### Matching a wanted ionisation energy within films with (10-10) faces that contain sulfur

The aim is to find, among 13 films with (10-10) faces that contain sulfur, a crystal with an ionisation energy of 6.4 eV, accepted within 0.1 eV. Each candidate is calculated separately with PBE, using Quantum ESPRESSO 7.5. Before the search begins, the band gap of each candidate is taken from earlier calculations and listed in the table that follows.

| candidate | crystal structure | film | band gap (eV) |
|---|---|---|---|
| HgS(10-10) | wurtzite | 7.4 Å | 0.66 |
| Pb3Te2S(10-10) | P-3m1 | 7.8 Å | 0.55 |
| Zn4S3O(10-10) | – | 13 Å, O at the surface | 1.61 |
| Cd2SeS(10-10) | – | 8 Å, S at the surface | 1.47 |
| NaNbS2(10-10) | P6_3/mmc | 5.9 Å | 0.21 |
| Pb6SeS5(10-10) | P-3m1 | 11.1 Å | 0.87 |
| MgS(10-10) | P6_3mc | 7.0 Å | 2.77 |
| Mg3Cd3Te2SeS3(10-10) | P31m | 13.0 Å | 1.76 |
| Zn3Se2S(10-10) | P6_3mc | 6.9 Å | 1.88 |
| GaInS3(10-10) | R32 | 5.6 Å | 1.92 |
| Zn4SeS3(10-10) | – | 13 Å, Se at the surface | 1.73 |
| CdZnS2(10-10) | P6_3mc | 6.9 Å | 1.48 |
| TiTl2As2S6(10-10) | P-3 | 5.7 Å | 0.95 |

Among films with (10-10) faces that contain sulfur, a larger band gap has mostly gone with a higher ionisation energy in earlier results. This trend guides the choice of candidates.

The search begins with Pb6SeS5(10-10), which gives 4.9 eV.

The result is below the target. The search therefore moves to a crystal with a larger band gap, MgS(10-10) (2.77 eV), which gives 6.6 eV.

Because the value is too high, the search turns to GaInS3(10-10), which has a smaller band gap (1.92 eV). The calculation gives 6.4 eV.

With this result inside the tolerance, the crystal is identified, and the workflow stops after three runs.